In this section, 15 crystals that contain ruthenium were searched for one with a density of 7.0 g/cm³ to within 0.3 g/cm³. The runs were made one after another with PBE in the unnamed code.

The mean atomic mass of each candidate was already known and is listed in the following table.

| candidate | structure | mean atomic mass (u) |
|---|---|---|
| SrRu2PbO6 | Pmma | 59 |
| AlRu | P2_13 | 64 |
| Sr2RuSnO6 | I4/m | 49 |
| Ni3Ag2Ru5 | Cmmm | 90 |
| VRuN | I-4m2 | 55 |
| BaSrRuO4 | I4mm | 56 |
| NiRu3Si8 | Pm-3m | 49 |
| ZrVRu | P-62m | 81 |
| AlRuBi2O6 | I4/m | 64 |
| Al12Ni2Rh6Ir3Ru | Fmm2 | 72 |
| HfRuPb2O6 | P4mm | 79 |
| Rb2RuF6 | P-3m1 | 43 |
| La2CoRuO6 | P2_1/c | 53 |
| HfRuN2 | P-6m2 | 77 |
| V2RuWO10 | Pmn2_1 | 39 |

Earlier results for crystals that contain ruthenium had shown that those with a higher mean atomic mass mostly had a higher density, and this guided the choice.

The search began with NiRu3Si8, which gave 5.5 g/cm³. As the value was below the target, SrRu2PbO6 was calculated next, having a higher mean atomic mass, 59 u. It gave 7.9 g/cm³. A linear estimate from the last two results placed the target near a mean atomic mass of 55 u. The closest remaining candidate was VRuN, with 55 u, which gave 8.3 g/cm³. With VRuN, the search moved away from the target, contrary to the rule of thumb. The mean atomic mass clearly did not account for everything, and the search continued. As the value was above the target, La2CoRuO6 was calculated next, having a lower mean atomic mass, 53 u. It gave 7.1 g/cm³. This crystal was therefore the one sought, and the search ended after four runs.